## Setting the share of O replaced by N to hit a target lattice parameter a for Si3GeO8 (C2/m)

I looked for the share of O replaced by N at which Si3GeO8 (C2/m) has a lattice parameter a of 8.604 Å, within 0.001 Å. The runs used PET-OMat-S in UPET 0.3.1. Keep in mind that the settings are limited to 0, 4.17, 6.25 and 12.5 %.

First I tried 6.25 %. The result was 8.597 Å. That was below the target, and one run can't show the direction. A second run at 12.5 % gave 8.604 Å. This lies within the tolerance of the target. The search took two runs.